**Ir (fcc): search over biaxial strain in the (001) plane for a target basal-plane product of resistivity and mean free path**

I want to find the biaxial strain in the (001) plane at which the basal-plane product of resistivity and mean free path of Ir (fcc) reaches 3.65 ×10⁻¹⁶ Ω m², within 0.01 ×10⁻¹⁶ Ω m², using PBEsol calculations in VASP. I can only run the calculations at -3, -1.5, +1.5 and +3 %.

The first run, at -1.5 %, gives 3.72 ×10⁻¹⁶ Ω m². Above target. One run is not enough to choose a direction, so next is +1.5 %, giving 3.64 ×10⁻¹⁶ Ω m². Good enough: the result is within tolerance, and I made two runs in total.